Which of the crystals that contain tantalum has the density of states near the Fermi level we need

The question was which of these 11 crystals that contain tantalum reaches a density of states near the Fermi level of 0.72 states/eV per atom, give or take 0.03 states/eV per atom. I worked through them one by one with r2SCAN in the unnamed code.

From earlier calculations, the mean nearest-neighbour distance of each candidate is already known:

| candidate | structure | mean nearest-neighbour distance (Å) |
|---|---|---|
| ZrHf2TaN4 | P3m1 | 2.23 |
| Ti2TaMoSi4 | Pmm2 | 2.61 |
| TaAl2W5 | P-4m2 | 2.57 |
| TaC | WC type | 2.27 |
| TiTaMo | P3m1 | 2.73 |
| HfTa3C4 | Pmmm | 2.24 |
| TaCu5 | C2/m | 2.53 |
| TaSi2 | I4/mmm | 2.67 |
| TaAl | CsCl type | 2.78 |
| TaRh6Mo | P-6m2 | 2.69 |
| HfTaNbN3 | I4mm | 2.18 |

For crystals that contain tantalum, previous results suggest that a larger mean nearest-neighbour distance tends to mean a higher density of states near the Fermi level, and I picked candidates accordingly. I began with Ti2TaMoSi4 and found a density of states near the Fermi level of 0.46 states/eV per atom. As the last result was too low, the search moved to a larger mean nearest-neighbour distance and took TaAl (2.78 Å), giving 0.93 states/eV per atom. The last two points, on a straight line, suggest a mean nearest-neighbour distance of about 2.70 Å. Among those left, TaRh6Mo is nearest with 2.69 Å. It came out at 0.70 states/eV per atom. That makes this the crystal I was after, matching 0.72 states/eV per atom closely enough.